Our task is to find, among 14 crystals of two elements, a crystal whose elastic constant C33 equals 206.71 GPa within 5.00 GPa. Calculations with MEAM in LAMMPS 22 Jul 2025 are carried out for one candidate at a time.

For each candidate, the volume per atom has already been calculated. The table gives these values.

| candidate | structure | volume per atom (Å³) |
|---|---|---|
| Ni8W | I4/mmm | 11.3 |
| Ti5Co11 | P4mm | 12.0 |
| Ni3Pd2 | I4/mmm | 12.6 |
| Co6Pd | P-3m1 | 11.7 |
| Ti7V | P-6m2 | 17.1 |
| Ni2Pd | I4/mmm | 12.4 |
| CoNi4 | I4/m | 11.0 |
| CrNi3 | P-6m2 | 11.2 |
| MnCo7 | P4/mmm | 11.1 |
| FeCo9 | P-6m2 | 11.1 |
| Ni6Pd | R-3 | 11.6 |
| Cu4Pt | R-3m | 12.7 |
| Co2Cu | I4/mmm | 11.4 |
| V4Pd5 | I4/mmm | 14.4 |

Since earlier results for crystals of two elements show that a larger volume per atom mostly accompanies a lower elastic constant C33, we let the volume per atom guide the choice.

The first candidate is MnCo7. Its elastic constant C33 comes out as 216.73 GPa.

Since the value is too high, the next candidate should have a larger volume per atom. We choose Co2Cu (11.4 Å³), which gives 263.25 GPa.

The rule of thumb fails for Co2Cu, whose result lies further from the target. Other factors besides the volume per atom must play a part. We continue the search. As the result is too high, we proceed to Cu4Pt, whose volume per atom of 12.7 Å³ is larger. The calculation gives 219.21 GPa.

The result exceeds the target. We therefore turn to V4Pd5, whose volume per atom is larger at 14.4 Å³, and obtain 238.63 GPa.

The result for V4Pd5 has moved away from the target, contrary to the rule of thumb. Evidently the volume per atom is not all that determines the outcome. The search continues. Since the value is too high, the next candidate should have a larger volume per atom. We choose Ti7V (17.1 Å³), which gives 209.84 GPa.

This crystal is therefore the one sought, and the search ends here.